# A crystal with a set longitudinal speed of sound, sought among crystals of space group Cmmm

The 12 candidates are crystals of space group Cmmm, and the aim is a longitudinal speed of sound of 6.50 km/s within 0.10 km/s. Calculations use PET-OMat-S in UPET 0.3.1, one candidate per run.

Listed below is the mean atomic mass of each candidate, known beforehand.

```
candidate    mean atomic mass (u)
AlNiCu2                        53
TaV4CrO12                      35
TaNbAl10Pt4                    83
ZrHf2VN4                       69
Li2CdCo6Si3                    47
WMoO6                          47
ZrHf2VO8                       52
CoNi2RuSi8                     42
TiNbRu2O8                      39
SrCo2O3                        42
MnFe3                          56
Sc4AlGaN6                      30
```

Earlier results for crystals of space group Cmmm show that those with a higher mean atomic mass mostly have a lower longitudinal speed of sound. This was used to guide the choice.

1. The first candidate is MnFe3, with a longitudinal speed of sound of 5.73 km/s.
2. To bring the result up, Li2CdCo6Si3 is calculated next, with a lower mean atomic mass of 47 u. It gives 5.83 km/s.
3. Since the last value falls short of the target, a candidate with a lower mean atomic mass is chosen. TiNbRu2O8 (39 u) gives 7.47 km/s.
4. The result is too high, so a crystal with a higher mean atomic mass is taken next: CoNi2RuSi8, with 42 u. It gives 6.55 km/s.

The target of 6.50 km/s is met by this crystal. The search is complete after four runs.